### Searching crystals that contain indium for a target effective electron mass

We ask which of 13 crystals that contain indium has an effective electron mass of 0.46 mₑ, within 0.02 mₑ. We compute the effective electron mass for one candidate at a time with rSCAN in VASP 6.6.1. Earlier calculations give the minimum direct gap of each candidate, as listed below.

```
candidate	structure	minimum direct gap (eV)
AlInO3	C2/m	2.870
GaInBi2O6	P-6m2	2.300
ScAl2InN4	P3m1	2.149
AlIn2N3	P3m1	0.736
YGaIn2N4	Pm	1.092
InAlN2	P3m1	1.409
SrIn2Se4	Cccm	2.275
InB3N4	P-43m	3.869
Rb2NaInF6	Fm-3m	6.444
InBP2	P-4m2	0.694
Al3InSbP3	Pmm2	1.236
ScIn2N3	P3m1	1.032
In3As2P	P3m1	0.300
```

The choice of candidates follows a trend in earlier results for crystals that contain indium. There, a larger minimum direct gap mostly comes with a larger effective electron mass. Our first candidate, AlIn2N3, yields 0.12 mₑ. The value lies below the target, so we move to a larger minimum direct gap. AlInO3 has 2.870 eV and gives 0.29 mₑ. The result is too low. We therefore pick a crystal with a larger minimum direct gap: InB3N4, at 3.869 eV. It gives 0.82 mₑ. A total of three runs did not yield the wanted crystal. The search rule, together with these results, points to a minimum direct gap between 2.870 eV and 3.869 eV. None of the untried candidates has a minimum direct gap within these bounds. The result closest to the target was that of AlInO3, at 0.29 mₑ.